Which pressure gives LiMgAs (half-Heusler) the right band gap

So, for LiMgAs (half-Heusler): which pressure brings its band gap to 1.20 eV, to within 0.02 eV? We'll work it out with PBEsol, using VASP 6.6.1. We can only run it at 0, 5, 10 and 20 GPa, so those are the settings to pick from.

The first run, at 0 GPa, gives 1.25 eV.

Too high on the first try, and that was at the end of the range, so there is nothing further in that direction. We go to 10 GPa, which comes out at 1.08 eV.

The linear estimate from the last two runs puts the target at about 2.9 GPa. At 5 GPa, the nearest option, we get 1.16 eV.

So the search ends without a match. The settings 0 GPa and 5 GPa sit next to each other and bracket 1.20 eV, yet both miss the tolerance. The best we have is 5 GPa with 1.16 eV, and interpolating linearly puts the target at roughly 2.8 GPa.